Task: find the biaxial strain in the (001) plane at which the volume per atom of SiSn (Pmma) reaches 25.645 Å³, within 0.040 Å³. Calculations with LDA in CP2K answer this. Runs are possible only at -2.4, -1.6, -0.8 and 0 %.

The first run, at -0.8 %, gives 25.431 Å³. So far the result is too low, and stretching a crystal usually gives it more volume. That points to 0 %, which gives 25.642 Å³. This lies within the tolerance. Done in two runs.